Ionisation energy as a selection criterion for films that contain nitrogen

Problem: from 12 films that contain nitrogen, find a crystal with an ionisation energy of 6.982 eV (tolerance 0.100 eV). The ionisation energy is computed with PBE in Quantum ESPRESSO for one candidate at a time. Earlier calculations have already determined the band gap of each candidate. These values are listed here.

```
candidate        crystal structure    film  band gap (eV)
ZnSiN2(11-20)                  R3m   4.6 Å           1.04
AlN(0001)                 P6_3/mmc  12.6 Å           3.23
Al2Ga2PN3(110)                Fmm2   7.2 Å           0.51
Sc4InN5(100)                  I4/m  10.8 Å           1.18
MgSiN2(010)                 Pna2_1  16.2 Å           3.02
SrSnN2(100)                 P4/nmm   8.0 Å           0.20
Y2ScAlN4(11-20)                R3m   8.2 Å           0.66
Sc2AlInN4(010)                C2/m   7.9 Å           0.66
HfAlN2F(11-20)               P-6m2  11.6 Å           0.59
AlNO4(100)                     I-4   6.9 Å           2.35
Sc3In2N5(110)               I4/mmm   9.2 Å           0.69
SiGeN2O(010)                    Cc   5.7 Å           1.97
```

The choice is guided by a trend seen in earlier results for films that contain nitrogen: where the band gap is larger, the ionisation energy is mostly higher. The first candidate is ZnSiN2(11-20). Its ionisation energy comes out as 5.552 eV. This is too low, so a crystal with a larger band gap is taken next: AlNO4(100), with 2.35 eV. It gives 6.922 eV. This matches the target of 6.982 eV within the tolerance. The crystal sought has been found.